# Searching crystals that contain oxygen for a chosen volume per atom

The task: find, among 11 crystals that contain oxygen, a crystal whose volume per atom comes within 0.3 Å³ of 12.1 Å³. VASP computes one candidate after the other with BEEF-vdW. For each candidate, the table lists the mean atomic mass, which is known beforehand.

```json
[
  {"candidate": "Ga4CN2O", "structure": "I-42m", "mean atomic mass (u)": 41.86},
  {"candidate": "K2TaNbO6", "structure": "Fm-3m", "mean atomic mass (u)": 44.80},
  {"candidate": "Mg2NbAlO6", "structure": "Fm-3m", "mean atomic mass (u)": 26.45},
  {"candidate": "ZrSnO4", "structure": "Pmmn", "mean atomic mass (u)": 45.66},
  {"candidate": "BaNaTa2O6", "structure": "P4/mmm", "mean atomic mass (u)": 61.82},
  {"candidate": "Sc2TaN3O", "structure": "Immm", "mean atomic mass (u)": 46.98},
  {"candidate": "ZnGeO3", "structure": "R3c", "mean atomic mass (u)": 37.20},
  {"candidate": "Sr2SnO4", "structure": "I4/mmm", "mean atomic mass (u)": 51.14},
  {"candidate": "BaHf2PbO6", "structure": "Imm2", "mean atomic mass (u)": 79.75},
  {"candidate": "SnO2", "structure": "I-42d", "mean atomic mass (u)": 50.24},
  {"candidate": "La2O3", "structure": "R-3", "mean atomic mass (u)": 65.16}
]
```

Among crystals that contain oxygen, a higher mean atomic mass mostly goes with a larger volume per atom, according to earlier results. The search uses this to pick its next candidate.

The search starts with Sc2TaN3O. Its volume per atom is 12.9 Å³.

Since the value lies above the target, we choose K2TaNbO6 for its lower mean atomic mass, 44.80 u. Its result is 13.2 Å³.

Against expectation, K2TaNbO6 takes the result further from the target. The mean atomic mass clearly does not settle everything, and the search goes on. Since the value lies above the target, we choose Ga4CN2O for its lower mean atomic mass, 41.86 u. Its result is 12.3 Å³.

This crystal fits the target, and the search finishes after three runs.